Which thickness of a film with (001) faces gives MoGe2 (Pnma) the wanted mean nearest-neighbour distance

This entry records a search over thickness of a film with (001) faces for MoGe2 (Pnma). The target is a mean nearest-neighbour distance of 2.5732 Å, within 0.0006 Å, and each run is a PBEsol calculation in GPAW. The available runs cover 4.3, 8.5, 12.8 and 17.1 Å and nothing in between.

Starting at 4.3 Å, I obtain 2.5224 Å. My first run used a setting at one end of the available range, and the value came out too low. That left only the settings on one side. I ran 12.8 Å next, and it gave 2.5716 Å.

The last step went the right way but not far enough, so I go further, to 17.1 Å. It gives 2.5731 Å. That is within the tolerance, so I ended the search here after three runs.

I list the runs below in the same order as I carried them out.

```
thickness (Å)  mean nearest-neighbour distance (Å)
4.3                                         2.5224
12.8                                        2.5716
17.1                                        2.5731
```